**Crystals that contain tellurium screened by density**

Which of 9 crystals that contain tellurium has a density of 6.2 g/cm³, within 0.1 g/cm³? We calculate the density with PBEsol in VASP, one candidate at a time.

We already have the mean atomic mass for each crystal, as follows.

```
candidate          mean atomic mass (u)
TeSe (Imma)                      103.29
Pb3Te2S (I4/mmm)                 151.48
CdCu2SiTe4 (Ama2)                 97.25
PdPtTe2 (P-3m1)                  139.18
Be7HgTe2S6 (P3m1)                 44.45
Ca2FeTeO6 (Fm-3m)                 35.96
ZnIn2TeSe3 (Cm)                   94.22
MgCd3TeSe3 (P3m1)                 90.76
Sn4TeSeS2 (P2/m)                  93.19
```

We can use a trend from earlier results for crystals that contain tellurium: those with a higher mean atomic mass mostly show a higher density.

MgCd3TeSe3 is the first candidate. Its result is 5.1 g/cm³. Since the result is below the target, the next candidate should have a higher mean atomic mass. We choose TeSe (103.29 u), which gives 6.4 g/cm³. From a straight line through the two most recent results, the target corresponds to a mean atomic mass of about 101.36 u. The closest remaining crystal is CdCu2SiTe4 (97.25 u), with a result of 5.9 g/cm³. After three runs, we stop the search without having found the crystal we were looking for. The rule we followed, together with the values obtained so far, places the wanted mean atomic mass between 97.25 u and 103.29 u. No candidate left on the list lies in that interval. The nearest value we obtained was 6.4 g/cm³, for TeSe.